### Searching among films with (010) faces that contain antimony for a target density of states near the Fermi level

The question in this section is which of 12 films with (010) faces that contain antimony has a density of states near the Fermi level of 0.527 states/eV per atom, to within 0.020 states/eV per atom. The density of states near the Fermi level was calculated one candidate at a time with PBEsol in the unnamed code. Values of the mean nearest-neighbour distance from earlier calculations are available for all the candidates and are listed in the table.

| candidate | crystal structure | film | mean nearest-neighbour distance (Å) |
|---|---|---|---|
| Nb10Sb6As9P5(010) | – | 8 Å, Sb at the surface | 2.5525 |
| Y2AlRe2Sb(010) | Amm2 | 8.4 Å | 2.6732 |
| In2AuSb3(010) | Imm2 | 20.9 Å | 2.7155 |
| InAu3BiSb(010) | P2_1/m | 4.1 Å | 2.7332 |
| AuSn2Sb2(010) | Aea2 | 13.1 Å | 2.7537 |
| NiSb2(010) | Pnnm | 6.3 Å | 2.4824 |
| GaInSb2(010) | Cm | 14.1 Å | 2.8567 |
| Fe2Sb3As(010) | – | 13 Å, As at the surface | 2.4315 |
| Co2SbAs(010) | Cm | 5.5 Å | 2.3120 |
| Y2Mn2AlSb(010) | Amm2 | 3.9 Å | 2.6912 |
| V2SbTeS(010) | P2_1/m | 11.6 Å | 2.4147 |
| Fe2Sb3P(010) | – | 13 Å, P at the surface | 2.3838 |

Earlier results for films with (010) faces that contain antimony show that those with a larger mean nearest-neighbour distance mostly have a lower density of states near the Fermi level, and this was used to guide the choice of candidates. The search started with Co2SbAs(010), giving a density of states near the Fermi level of 1.111 states/eV per atom. Since the result is too high, I moved to AuSn2Sb2(010), whose mean nearest-neighbour distance is larger at 2.7537 Å, and this gives 0.429 states/eV per atom. A linear estimate based on the last two results suggests a mean nearest-neighbour distance of about 2.6902 Å. Of the remaining crystals, Y2Mn2AlSb(010) (2.6912 Å) lies nearest to this, and its result is 0.897 states/eV per atom. Based on a straight line through the last two results, the mean nearest-neighbour distance needed is about 2.7406 Å. The closest remaining candidate is InAu3BiSb(010) (2.7332 Å), giving 0.429 states/eV per atom. The last two results give a linear estimate of about 2.7244 Å for the mean nearest-neighbour distance. Among those left, In2AuSb3(010) comes nearest at 2.7155 Å, and its result is 0.518 states/eV per atom. This lies close enough to the target of 0.527 states/eV per atom, so the search ended with this crystal after five runs.